Pressure as a control on the lattice parameter a of EuAl9Co2 (P6/mmm)

The task is to find the pressure at which the lattice parameter a of EuAl9Co2 (P6/mmm) reaches 7.6374 Å, within 0.0100 Å, using PET-OMat-S calculations in UPET. The available settings were limited to 0, 5, 10 and 15 GPa.

The search begins at 0 GPa, with a result of 7.8684 Å.

With the value too high, the choice of the next setting follows from the fact that pressure usually shortens the lattice parameters. It is 5 GPa, with a result of 7.7365 Å.

From a linear estimate through the last two runs, the target lies near 8.8 GPa, so the next run is at 10 GPa, the closest setting available. It gives 7.6419 Å.

This is within the tolerance, and the search ends after three runs.